How the lattice parameter c of Mg4CBr4 (I4/mmm) responds to pressure

This search looks for the pressure that brings the lattice parameter c of Mg4CBr4 (I4/mmm) to 15.401 Å. A deviation of up to 0.040 Å is accepted. All runs use r2SCAN in VASP. Runs were possible only at the settings 0, 1.5, 3 and 6 GPa.

A first calculation at 0 GPa returns 15.793 Å. The value obtained so far is too high. Since pressure usually shortens the lattice parameters, the search moves to 3 GPa. This run gives 15.525 Å.

The result moved toward the target but fell short. We continue to 6 GPa. This gives 15.301 Å. The settings 3 GPa and 6 GPa are neighbours, and their results bracket the target of 15.401 Å. Both results miss the tolerance. The closest result, 15.301 Å, comes from 6 GPa. Interpolating linearly between the two gives an estimate of about 4.7 GPa.